# Adjusting strain along [0001] under uniaxial stress to reach a target uniaxial stress in AlIn6Sb7 (R3m)

At which strain along [0001] under uniaxial stress does the uniaxial stress of AlIn6Sb7 (R3m) reach -1.4 GPa, within 0.1 GPa? We answer this with calculations using PBEsol in VASP. The available settings are -2, -1, +1 and +2 %. Values between them cannot be run.

The first run, at +1 %, gives 0.7 GPa. The next run uses -2 % and gives -1.4 GPa. This choice follows from two facts: the value so far is too high, and more stretching needs more tensile stress. The run at -2 % gives -1.4 GPa and meets the target. In total, two runs were made.